Finding the biaxial strain in the (001) plane that gives Mn2Sb (P4/nmm) the wanted density

We want the biaxial strain in the (001) plane at which Mn2Sb (P4/nmm) has a density of 7.828 g/cm³, within 0.010 g/cm³. The calculations for this are done with PBE in VASP 6.6.1. The available settings are -2.4, -1.6, -0.8 and 0 %, and runs can only be done at these values.

For a start, we try 0 %, which gives 7.746 g/cm³. So far the value is too low. Here some physics helps: stretching a crystal usually lowers its density. Following that, we try -0.8 % and get 7.832 g/cm³. We have hit the target of 7.828 g/cm³ closely enough, so no more runs are needed. In total the search took two runs.